Search among crystals of space group Im-3m for a chosen elastic constant C12

Among 14 crystals of space group Im-3m, one is sought whose elastic constant C12 lies within 5 GPa of 68 GPa. Candidates are calculated one after the other, using PET-OMat-S in UPET 0.3.1.

The table lists the volume per atom of each candidate, taken from earlier calculations.

```
candidate,volume per atom (Å³)
Ti4Co3Ni,13.290
Ti4Ni7Ge6,13.509
V3Mo5,14.828
Zn4Ni,17.016
Hf4Ni7Ge6,14.482
Ga4Fe,17.310
MnFe4Co3,11.340
Al3Ni4Pt,12.404
Li4Pt,19.622
Mg7Pd3,20.317
Y3ScRh4,19.396
Ag4Pt,22.888
Zr4Ni7Ge6,14.704
La3ScAg4,26.275
```

Within crystals of space group Im-3m, the elastic constant C12 is mostly lower where the volume per atom is larger. Earlier results show this trend. It guides which candidate comes next.

1. First candidate: V3Mo5, with an elastic constant C12 of 154 GPa.
2. The result is above the target. The next candidate should have a larger volume per atom. Ag4Pt, at 22.888 Å³, gives 70 GPa.

That is close enough to 68 GPa. This crystal is the one looked for.